Among 10 crystals of space group Cmc2_1, we seek one whose minimum direct gap equals 4.09 eV within 0.20 eV, evaluating the candidates one after another with HSE06@PBE in GPAW 26.7.0. The calculations start from structures that had already been relaxed with r2SCAN. Each candidate's mean atomic mass, already known, appears in the table below.

| candidate | mean atomic mass (u) |
|---|---|
| Mg2PbSe2S | 74 |
| MgZnCdO3 | 42 |
| In4CO4 | 59 |
| RbKTe3 | 101 |
| BaZnF4 | 46 |
| Ga4CO4 | 39 |
| SrZnF4 | 38 |
| Ga2InP3 | 58 |
| Cd3SeS2 | 80 |
| Cs2S3 | 72 |

Among crystals of space group Cmc2_1, a higher mean atomic mass has mostly gone with a smaller minimum direct gap in earlier results, which helped direct the search. The search starts with SrZnF4, for which the minimum direct gap is 7.18 eV. Since the result lies above the target, we turn to a crystal with a higher mean atomic mass, namely Mg2PbSe2S (74 u), which yields 3.09 eV. A linear estimate from the last two results places the target near a mean atomic mass of 65 u, so we take In4CO4, the closest remaining candidate at 59 u, which yields 2.25 eV. The result for In4CO4 runs against the rule of thumb and away from the target, indicating that the mean atomic mass does not fully determine it. The search proceeds. With the result too low, the search moves to MgZnCdO3, whose mean atomic mass of 42 u is lower, and obtains 2.43 eV. Since the result lies below the target, we turn to a crystal with a lower mean atomic mass, namely Ga4CO4 (39 u), which yields 4.20 eV. The search thus ends with this crystal as the one that was sought.